We searched 11 crystals that contain scandium for an elastic constant C12 of 43 GPa within 5 GPa, calculating one candidate at a time with r2SCAN+rVV10 in the unnamed code. The table lists the mean nearest-neighbour distance of each candidate, taken from earlier calculations.

```
candidate	structure	mean nearest-neighbour distance (Å)
ScInO3	R-3	2.0731
ScAlIn2O6	P-6m2	1.9965
Sc2Te2Se	R-3m	2.8264
ScPb2SbO6	P4/mmm	2.1512
ScAlCu2O4	P-3m1	1.8782
Mg3Sc	Cu3Au type	3.1808
YScAl2O6	R3	1.9650
YSc2N3	P-3m1	2.2976
Y2ScAlO6	P-6m2	2.0075
YSc2AlO6	R3	1.9953
ScInGe2S5	P3m1	2.5260
```

Earlier results show that, for crystals that contain scandium, the elastic constant C12 is mostly lower when the mean nearest-neighbour distance is larger. This guides which candidate comes next.

First up is ScPb2SbO6: 114 GPa. Since the value is too high, we pick Sc2Te2Se with its larger mean nearest-neighbour distance (2.8264 Å) and obtain 21 GPa. A straight line through the last two results puts the target at a mean nearest-neighbour distance of about 2.6667 Å. Closest among those left is ScInGe2S5 (2.5260 Å), which gives 44 GPa. At 44 GPa, ScInGe2S5 satisfies the target of 43 GPa after three runs.